Which of 11 crystals that contain titanium has a maximum zone-centre phonon frequency without LO shift of 283.8 cm⁻¹, within 20.0 cm⁻¹? Candidates were calculated one at a time using rVV10 in the unnamed plane-wave code.

Previously calculated volumes per atom of the candidates are listed below.

| candidate | volume per atom (Å³) |
|---|---|
| HfTi2Se6 (P-31m) | 23.59 |
| TiS5 (Cmcm) | 20.91 |
| Ti2CCl2 (P-3m1) | 15.76 |
| TiCu (NiAs type) | 16.55 |
| TiMo3Te8 (P-6m2) | 27.01 |
| TiPtSe4 (P2/m) | 22.60 |
| HfTiO6 (Pm) | 11.10 |
| HfTiTe6 (Pm) | 29.38 |
| TiNbSe (P4/nmm) | 19.23 |
| Ti2CO2 (I4/mmm) | 12.86 |
| TiTe2 (R3m) | 28.46 |

The choice was guided by earlier results for crystals that contain titanium, among which a larger volume per atom mostly went with a lower maximum zone-centre phonon frequency without LO shift.

The first candidate was TiS5, with a maximum zone-centre phonon frequency without LO shift of 518.0 cm⁻¹.

The value was above the target. TiMo3Te8 followed, with a larger volume per atom of 27.01 Å³, and yielded 269.8 cm⁻¹.

This crystal matched the requirement, and the search ended after two runs.